The task is to bring the minimum direct gap of CdPSe3 (R-3) to 1.08 eV, within 0.02 eV, by changing the biaxial strain in the (0001) plane. Each run is a rev-vdW-DF2 calculation in Quantum ESPRESSO 7.5. The available settings are -2, -1, 0, +1 and +2 %. Runs at any other setting are not possible.

The first run, at -2 %, gives 1.40 eV. We started at an extreme setting. The value there is too high. This leaves settings on one side only. Next comes 0 %, with a result of 1.25 eV. By a straight line through the last two runs, the target lies near +2.3 %. The nearest setting is +2 %. It yields 1.08 eV. That is within the tolerance, so the search stops here.